At which strain along [001] under uniaxial stress does the mean nearest-neighbour distance of RuAsP (Pmn2_1) come to 2.3345 Å, within 0.0010 Å? I answered this with calculations using PBE in VASP. Only -2.25, -1.5, -0.75 and 0 % can be used as settings.

Starting at 0 %, I obtain 2.3610 Å. At this point the result was too high. It is known that stretching a crystal usually moves its atoms apart, so the next run used −0.75 % and gave 2.3517 Å. A linear estimate from the last two points gives about −2.14 %, so I chose the nearest available setting, −2.25 %. This yields 2.3349 Å. That is close enough to the target of 2.3345 Å, and no further runs were needed.